### Search among crystals that contain lead for a specified band gap

Among 12 crystals that contain lead, the one with a band gap of 1.8 eV, within 0.1 eV, was sought. The band gap was calculated for one candidate at a time at the B3LYP level with the unnamed code. The crystal structures had been relaxed beforehand with PBEsol. The candidates are listed below together with their known mean atomic mass.

| candidate | mean atomic mass (u) |
|---|---|
| ZnPb3Te2Se2 (R3m) | 138 |
| PbS (rock salt) | 120 |
| HgPb3Te3S (Pmm2) | 155 |
| PbTe (rock salt) | 167 |
| CdPb3Te2Se2 (R3m) | 143 |
| PbTiO3 (I4/mcm) | 61 |
| MgPb3Te2Se2 (R3m) | 132 |
| PbSe (rock salt) | 143 |
| Ba2Ti3PbO9 (P4/mmm) | 51 |
| SnPb3Te2Se2 (R3m) | 144 |
| Zn3PbS4 (P3m1) | 66 |
| ZrAl2PbO6 (R32) | 45 |

The choice of the next candidate was based on earlier results for crystals that contain lead, according to which a higher mean atomic mass is mostly accompanied by a smaller band gap.

The calculation for PbSe, chosen as the first candidate, yielded 1.0 eV.

The result lay below the target. Accordingly, a candidate with a lower mean atomic mass was selected, namely PbS (120 u), which gave 1.1 eV.

The value being below the target, the next candidate was Zn3PbS4, which has a lower mean atomic mass (66 u). It gave 1.9 eV.

Since this result lies within the tolerance, the search was concluded with this crystal.